The aim is to find, among 10 crystals of space group R-3m, a crystal whose mean nearest-neighbour distance is 2.8736 Å within 0.0400 Å. We use r2SCAN in the unnamed code and calculate one candidate at a time.

The known mean atomic mass of each candidate is given in the following table.

| candidate | mean atomic mass (u) |
|---|---|
| RbBiF4 | 61.7 |
| Sn2TeS3 | 76.9 |
| Ga2TeS | 74.8 |
| AgSnBi | 145.2 |
| InAgSe2 | 95.2 |
| Al2CuB6 | 20.3 |
| Ta2Nb3P5 | 79.5 |
| CaLi2Mn3O8 | 24.8 |
| Ba2N | 96.2 |
| Na4HgSb2 | 76.6 |

The choice is guided by a trend seen in earlier results for crystals of space group R-3m: a higher mean atomic mass mostly means a larger mean nearest-neighbour distance.

The first candidate is Ga2TeS, and its mean nearest-neighbour distance comes out as 2.7352 Å.

Since the value is too low, we move to Ba2N, which has a higher mean atomic mass (96.2 u). The result is 2.7537 Å.

This is too low, so we go to a crystal with a higher mean atomic mass: AgSnBi, whose mean atomic mass is 145.2 u. It gives 2.8493 Å.

This is the crystal we were after, which ends the search after three runs.